At which biaxial strain in the (001) plane does ZrV2 (cubic Laves) attain a mean nearest-neighbour distance of 2.6823 Å within 0.0040 Å? I address this question with PET-OMAD-S in UPET 0.3.1. Only the settings -3.6, -2.4, -1.2 and 0 % could be computed, so the answer has to be chosen from among them.

At 0 %, the first calculation yields 2.7120 Å. At this point my result was too high. It is known that stretching a crystal usually moves its atoms apart, so the next setting I chose was -1.2 %, and it yielded 2.6829 Å. This is close enough to 2.6823 Å to meet the tolerance, and I stopped there.